This section follows a search for the biaxial strain in the (001) plane that brings the mean nearest-neighbour distance of Al4AsP3 (I-42m) to 2.3874 Å, with a tolerance of 0.0007 Å, based on GFN1-xTB runs in tblite 0.8.0. Runs are available at -1, -0.5, 0, +0.5 and +1 % and at no other settings, which means the setting in question can only be one of these.

At 0 %, the first value obtained is 2.3952 Å. It is known that stretching a crystal usually moves its atoms apart. With the current value too high, this pointed the search toward -0.5 %, and the run there gave 2.3915 Å.

From a straight line through the last two runs, the target should be reached at about -1.05 %. The next run is therefore made at -1 %, the nearest setting available, and gives 2.3879 Å. That is close enough to 2.3874 Å to fall within the tolerance, and no further runs were needed.